Selecting one of the crystals that contain antimony by its effective hole mass

Which of 8 crystals that contain antimony has an effective hole mass of 2.315 mₑ, within 0.090 mₑ? To answer this, I calculated the effective hole mass of one candidate after another with MS2 in VASP 6.6.1. All calculations used structures that had previously been relaxed with r2SCAN.

The band gap of each candidate is known from earlier calculations and is listed below.

```
candidate,band gap (eV)
BiSbO3 (R-3),2.2
Al4Sb2AsP (Cm),1.0
ScSbO3 (R-3),2.8
AlGa2SbAs2 (Cm),1.0
Al3Ga3Sb4As2 (Cm),0.7
Ag2SbPS6 (Cm),1.1
TlSbO3 (R-3),1.2
RbSn2Sb3O12 (R-3),2.2
```

I picked the next candidate using a trend seen in earlier results for crystals that contain antimony, where those with a larger band gap mostly also have a larger effective hole mass.

Starting with Al3Ga3Sb4As2, I obtain 0.183 mₑ. The value is below the target. Moving to a larger band gap, I calculated TlSbO3, whose band gap is 1.2 eV, and found 2.346 mₑ. With this result, the crystal meets the target value 2.315 mₑ, and no further candidates were needed.